Which of 13 crystals that contain boron has an effective hole mass of 0.329 mₑ, within 0.040 mₑ? Effective hole mass is calculated one candidate at a time with PBE+D3(BJ) in CP2K 2026.2.

The band gap of each candidate is known from earlier calculations.

<table>
<tr><th>candidate</th><th>structure</th><th>band gap (eV)</th></tr>
<tr><td>AlInBAs3</td><td>Cm</td><td>0.36</td></tr>
<tr><td>AlB5As3N3</td><td>C2</td><td>0.99</td></tr>
<tr><td>AlB3P4</td><td>P-6m2</td><td>0.41</td></tr>
<tr><td>GaB5P2N4</td><td>Amm2</td><td>0.98</td></tr>
<tr><td>BP</td><td>R-3m</td><td>0.83</td></tr>
<tr><td>GaCu2BSe4</td><td>I-4</td><td>0.86</td></tr>
<tr><td>B2PN</td><td>P-4m2</td><td>0.54</td></tr>
<tr><td>AlB5P3N3</td><td>C2</td><td>1.23</td></tr>
<tr><td>B2Te5</td><td>I4/m</td><td>0.84</td></tr>
<tr><td>Ga2InB2N5</td><td>I-4m2</td><td>1.56</td></tr>
<tr><td>LuBO3</td><td>R-3c</td><td>5.19</td></tr>
<tr><td>B4PN3</td><td>Pmm2</td><td>1.30</td></tr>
<tr><td>NaBCl4</td><td>Cmcm</td><td>5.38</td></tr>
</table>

Among crystals that contain boron, a larger band gap has mostly gone with a larger effective hole mass in earlier results. The choice follows this.

Beginning with BP, the result is 0.269 mₑ. That is too low, so the next candidate has a larger band gap: GaB5P2N4, with 0.98 eV. It gives 0.463 mₑ. This is too high, so a crystal with a smaller band gap is taken next: B2Te5, whose band gap is 0.84 eV. It gives 0.328 mₑ. That meets the target. The search ends with this crystal after three runs.